For Si2GeN4 (Pm), the biaxial strain in the (100) plane is sought at which the minimum direct gap equals 3.61 eV within 0.01 eV. All runs use PBEsol in VASP 6.6.1. Of all possible settings, only -1, -0.5, 0, +0.5 and +1 % are covered by calculations.

Starting at +0.5 % yields 3.52 eV. The result falls short of the target. To find the direction, a second run follows at +1 % and yields 3.47 eV.

On a straight line through the previous two results the target falls at about −0.40 %. Running at −0.5 %, the nearest setting, gives 3.61 eV. With that, the result lies within the tolerance, and the search stops after three runs.